Progress report: searching bismuth-doped crystals for a chosen substitution energy

Among 8 bismuth-doped crystals, we want one with a substitution energy of 2.08 eV, accepting a deviation of up to 0.30 eV. The candidates are run one by one with PBEsol in the unnamed code.

We start from the change in volume per atom of each candidate, which earlier calculations provide:

| candidate | crystal structure | defect | change in volume (%) |
|---|---|---|---|
| Th2SbN2 | I4/mmm | Bi-doped, −2% biaxial strain in the (001) plane, cell of 25 atoms | 0.461 |
| Ag3AuPb3Sb | Pmm2 | Bi-doped, cell of 32 atoms | 0.231 |
| Ni3Cu3Sb2 | P-4m2 | Bi-doped, cell of 32 atoms | 1.052 |
| Re3MoTe4S4 | R3m | Bi-doped, cell of 48 atoms | 3.903 |
| TiTaCN | R3m | Bi-doped, cell of 28 atoms | 3.655 |
| NbC | rock salt | Bi-doped, cell of 32 atoms | 2.867 |
| CdSbS2Br | C2/m | Bi-doped, cell of 30 atoms | 3.095 |
| SiSnSe2S2 | C2 | Bi-doped, +3% biaxial strain in the (001) plane, cell of 30 atoms | 1.858 |

Earlier results for bismuth-doped crystals show that those with a larger change in volume per atom mostly have a higher substitution energy. We use this to guide the choice of candidates.

For the first candidate, Bi-doped Ag3AuPb3Sb, the result is 0.02 eV. Since the value is too low, we picked Bi-doped Ni3Cu3Sb2, which has a larger change in volume per atom of 1.052 %. The result is 1.01 eV. A straight line through the last two results puts the target at a change in volume per atom of about 1.939 %. Of the remaining candidates, Bi-doped SiSnSe2S2 (1.858 %) comes nearest, and it gives 2.28 eV. This crystal is the one we were looking for, so the search stops here.